Using PBEsol in GPAW, we looked for the biaxial strain in the (0001) plane at which the density of La2Cu2SnPb (P-6m2) equals 8.181 g/cm³ to within 0.010 g/cm³. Only the settings -1.6, -0.8, 0, +0.8 and +1.6 % are available for runs, so the search is limited to these.

A first run at -1.6 % comes out at 8.383 g/cm³.
Our current value is too high. Physics points the way here: stretching a crystal usually lowers its density. Following that, we moved to -0.8 % and obtained 8.325 g/cm³.
The change was in the right direction but not large enough, so the next run at 0 % goes further and gives 8.270 g/cm³.
The linear estimate from the last two runs is about +1.29 %. The closest setting we can use is +1.6 %, which yields 8.176 g/cm³.
With that, the result sits within the tolerance of the target, and the search closes after four runs.